Solution sheet: density of crystals of space group P6_3/mmc that contain iron

The candidates are 10 crystals of space group P6_3/mmc that contain iron. The goal is a density of 8.40 g/cm³, within 0.20 g/cm³. We calculate the density of one candidate after another, with MACE-MPA-0 in MACE.

Known values of the mean atomic mass for all candidates:

```
candidate	mean atomic mass (u)
Fe2Pb	106.3
YFeO3	38.5
RbFeCl3	49.5
Fe2Si	46.6
NbFe2	68.2
YAlFe3Si	51.9
ScFe2	52.2
Fe2Mo	69.2
InFeO3	43.7
MnFeGe	61.1
```

The rule for crystals of space group P6_3/mmc that contain iron is simple. A higher mean atomic mass mostly comes with a higher density. So mean atomic mass guides the search.

The first candidate is YFeO3. Its density comes out as 4.84 g/cm³. Too low. Next is NbFe2, whose mean atomic mass is higher (68.2 u). The result is 8.49 g/cm³. This crystal matches the target. The search ends.